Finding the pressure that gives CdSiN2 (R3m) a chosen volume per atom

The aim is to find the pressure at which CdSiN2 (R3m) has a volume per atom of 11.9 Å³, to within 0.1 Å³. Each trial setting is calculated with MACE-MPA-0 using MACE. Runs are available at 0, 4, 8 and 16 GPa and at no other settings.

We begin at 16 GPa and obtain 11.4 Å³.

The value obtained so far is too low. Since pressure lowers the volume per atom, the next run uses 4 GPa, which gives 12.2 Å³.

From the last two results, a linear estimate places the target at roughly 8.5 GPa. The run at 8 GPa, the nearest available setting, yields 11.9 Å³.

The result is close enough to the target of 11.9 Å³, and no further runs are needed.